## Target band gap: a search across crystals of space group P-1

Among 16 crystals of space group P-1, I searched for one whose band gap equals 5.247 eV to within 0.200 eV, using HSE06@PBE calculations in GPAW, one candidate at a time. Before these calculations, I relaxed all structures with r2SCAN. I used the already known mean atomic masses of the candidates, collected in the following table.

```json
[
  {"candidate": "Zn2PHSe5", "mean atomic mass (u)": 61.96},
  {"candidate": "RbIn2AgBr8", "mean atomic mass (u)": 88.52},
  {"candidate": "KLi3PbO4", "mean atomic mass (u)": 36.79},
  {"candidate": "Zn2PHS5", "mean atomic mass (u)": 35.89},
  {"candidate": "LaB2ClO4", "mean atomic mass (u)": 32.50},
  {"candidate": "ZnH2SO5", "mean atomic mass (u)": 19.94},
  {"candidate": "Al2PO5", "mean atomic mass (u)": 20.62},
  {"candidate": "Li2W2O7", "mean atomic mass (u)": 44.87},
  {"candidate": "LaB2BrO4", "mean atomic mass (u)": 38.05},
  {"candidate": "Rb4GeO4", "mean atomic mass (u)": 53.17},
  {"candidate": "Na5H7Se4O18", "mean atomic mass (u)": 21.35},
  {"candidate": "Mg6ZnCdS8", "mean atomic mass (u)": 36.26},
  {"candidate": "Al2SiO5", "mean atomic mass (u)": 20.26},
  {"candidate": "MgGe2O5", "mean atomic mass (u)": 31.20},
  {"candidate": "Ga8GeSnO16", "mean atomic mass (u)": 38.66},
  {"candidate": "ZrHfSiGeO8", "mean atomic mass (u)": 41.54}
]
```

Among crystals of space group P-1, a higher mean atomic mass has mostly gone with a smaller band gap in earlier results, and I chose candidates accordingly.

For the first candidate, Al2SiO5, the calculation gives 7.739 eV.

To bring the result down, I turned to Li2W2O7, which has a higher mean atomic mass of 44.87 u. Its result is 5.333 eV.

The search therefore ends here, with this crystal as the one sought.